The aim is to find the pressure at which TiAl (P4/mmm) has a lattice parameter c of 3.98 Å to within 0.01 Å. Each run is a PBE calculation in CP2K 2026.2. The accessible settings are limited to 0, 2, 4, 6 and 8 GPa.

Starting from 4 GPa gives 4.02 Å. The value so far is too high. Since pressure usually shortens the lattice parameters, the next run uses 6 GPa, which gives 4.00 Å.

A linear estimate from the last two points gives about 8.0 GPa. The closest setting available, 8 GPa, gives 3.98 Å. The tolerance is met, and the search concludes.